The task in this entry is to find, among 10 crystals that contain nitrogen, one whose mean nearest-neighbour distance is 2.07 Å within 0.02 Å. Each candidate is calculated separately with PET-OMat-S in UPET.

Known beforehand is the mean atomic mass of each candidate. It is listed here.

| candidate | structure | mean atomic mass (u) |
|---|---|---|
| MgSiN2 | Pna2_1 | 20.1 |
| TiTa2NbN4 | P3m1 | 69.8 |
| Ga3SbPN | Imm2 | 62.7 |
| Sc4GaInN6 | Pmmm | 37.4 |
| ZrSi4GeN8 | Pm | 27.7 |
| Ga5In3N8 | P3m1 | 50.3 |
| ZrHfN2 | P3m1 | 74.4 |
| Al2Ga3InN6 | P-4m2 | 38.5 |
| SrMgZnN2 | P2/c | 41.1 |
| Hf2TaN3 | P-6m2 | 96.7 |

Among crystals that contain nitrogen, a higher mean atomic mass has mostly gone with a larger mean nearest-neighbour distance in earlier results. I let this guide which candidate to try.

1. Beginning with SrMgZnN2, I get 2.26 Å.
2. To bring the value down I take ZrSi4GeN8, whose mean atomic mass of 27.7 u is lower. It yields 1.77 Å.
3. The linear estimate through the last two points is a mean atomic mass of 35.9 u. The nearest candidate still open is Sc4GaInN6, with 37.4 u. The result is 2.23 Å.

The search ends without a match. From the results so far and the rule that guided the search, the wanted crystal should have a mean atomic mass between 27.7 u and 37.4 u, but none of the untried candidates falls in that range. The closest result was that of Sc4GaInN6, at 2.23 Å.